Search among crystals that contain cadmium for a target band gap

A crystal with a band gap of 1.131 eV, to within 0.100 eV, is to be found among 8 crystals that contain cadmium. Each candidate is calculated in turn with PBEsol in GPAW. Below, the mean atomic mass, already known for every candidate, is listed.

| candidate | structure | mean atomic mass (u) |
|---|---|---|
| Cd3S3O10 | P2_1 | 37 |
| CdRe3Ge2 | P6/mmm | 136 |
| Cd3SnO4 | P3m1 | 65 |
| Cd2Hg2TeSe3 | Pm | 124 |
| HfCdCu2S4 | I-42m | 68 |
| MgCdSn2O4 | Pm | 55 |
| Mg3CdS4 | Amm2 | 39 |
| Cd3Au | Cu3Au type | 134 |

The choice was guided by earlier results for crystals that contain cadmium, in which the band gap is mostly smaller where the mean atomic mass is higher.

Mg3CdS4 is calculated first. A band gap of 2.452 eV is obtained. Since the value is too high, a candidate with a higher mean atomic mass is chosen. HfCdCu2S4 (68 u) gives 1.194 eV. The target 1.131 eV is thereby met, so this crystal was taken as the one looked for.